Screening crystals of space group P3m1 for a chosen minimum direct gap

A minimum direct gap of 0.20 eV, within 0.04 eV, is sought among 12 crystals of space group P3m1, calculating the candidates one by one with LDA in SIESTA 5.4.2. Structural relaxation had been carried out separately, with r2SCAN. For all candidates, the mean atomic mass is known in advance:

```
candidate   mean atomic mass (u)
Al2GaP3                     36.1
Al2Ga6AsP7                  47.8
Zn2HgS3                     71.3
Zn2HgTe3                   119.0
Si7Ge9                      53.1
MgZn2O3                     33.8
Mg5Hg3SeS7                  64.2
AlGaSbAs                    73.3
Al5In3N8                    37.0
YSc3In4N8                   49.7
Ga6As5P                     68.7
Zn5SnTe6                   100.9
```

Among crystals of space group P3m1, a higher mean atomic mass has mostly come with a smaller minimum direct gap in earlier results, which guides the selection. Starting with Mg5Hg3SeS7, the result is 0.69 eV. Since the result is too high, Zn5SnTe6 is taken next, with its higher mean atomic mass of 100.9 u. It gives 0.93 eV. For Zn5SnTe6, the result departs from the target despite the rule of thumb. The mean atomic mass is evidently not the only factor, and the search proceeds. Since the result is too high, Zn2HgTe3 is taken next, with its higher mean atomic mass of 119.0 u. It gives 0.19 eV. This is the crystal in question, and no further candidates need be examined.